Calculations with PBE+D3(BJ) in GPAW 26.7.0 are used to find the strain along [1-100] under uniaxial stress at which the mean nearest-neighbour distance of GaIn3Te2Se2 (P3m1) comes to 2.6852 Å, within 0.0003 Å. The choice is limited to -2, -1, 0, +1 and +2 %, since these are the only settings at which runs can be made.

At 0 %, the first run yields 2.6844 Å.

It is known that stretching a crystal usually moves its atoms apart. As the value obtained so far is too low, the search moves to +2 %, and the result there is 2.6878 Å.

With the target between the results at 0 % and +2 %, the next setting is +1 %, inside that range. The result is 2.6861 Å.

The target of 2.6852 Å falls between the results for 0 % and +1 %, which are adjacent settings, and neither result is close enough. Of the two, 0 % comes nearest with 2.6844 Å. Interpolating linearly, the target would be met at roughly +0.5 %.